## Looking through crystals of space group Cm that contain selenium for a given band gap

I looked for a crystal among 10 crystals of space group Cm that contain selenium whose band gap is 0.527 eV, allowing 0.030 eV either way, using PBEsol in GPAW on one candidate at a time. From earlier calculations I already have the formation energy for every candidate, listed below.

```
candidate    formation energy (eV/atom)
CsNa3Se6                          -0.68
Fe3Cu3Se4                          0.00
MgMnTeSe                          -0.52
Cu6SeS5                           -0.22
NbVSe5                            -0.33
MgCd4HgSe6                        -0.61
Pt3TeSe4S                         -0.40
Tl3AsSeS2                         -0.27
BiSbTe2Se2                        -0.16
Ta2BiPSe4O4                       -1.29
```

Earlier results for crystals of space group Cm that contain selenium show that those with a higher formation energy mostly have a smaller band gap. I use this to guide the choice.

1. For BiSbTe2Se2, the first candidate, I get 0.287 eV.
2. The value falls short, so the next candidate is NbVSe5, with the lower formation energy of -0.33 eV/atom. I get 0.000 eV.
3. With NbVSe5 the value went the wrong way, contrary to the rule of thumb. The formation energy alone does not decide it, and I go on. To bring the value up I go to a lower formation energy: CsNa3Se6 at -0.68 eV/atom gives 0.749 eV.
4. The last two results define a straight line that reaches the target at a formation energy of about -0.58 eV/atom. Of the candidates not yet calculated, MgCd4HgSe6 (-0.61 eV/atom) is closest, and its result is 0.515 eV.

This is the crystal I was looking for.